# Screening crystals of space group C2/m for a desired density of states near the Fermi level

The aim is to find, among 11 crystals of space group C2/m, one with a density of states near the Fermi level of 0.287 states/eV per atom within 0.020 states/eV per atom. Candidates are calculated one at a time with PBE+D3(BJ) in Quantum ESPRESSO 7.5.

For each candidate, previous calculations provide the volume per atom, as shown below.

```
candidate    volume per atom (Å³)
LaCI                         27.8
ZnTe3N                       23.5
BaBiO3                       16.8
Li2C3                         9.1
CuCl2                        21.3
Sn2Pb2Se3S3                  24.9
Bi4P3Cl3                     25.0
CdTe3N                       24.5
ZnSe3N                       19.4
LiO8                         10.4
Li2N3                         8.8
```

Earlier results for crystals of space group C2/m show that those with a larger volume per atom mostly have a higher density of states near the Fermi level. This guides the choice of candidates.

First, LaCI is calculated, giving 0.323 states/eV per atom. Since the result is too high, Bi4P3Cl3 is chosen next for its smaller volume per atom of 25.0 Å³. The result is 0.290 states/eV per atom. This crystal fulfils the requirement. No further candidates are examined.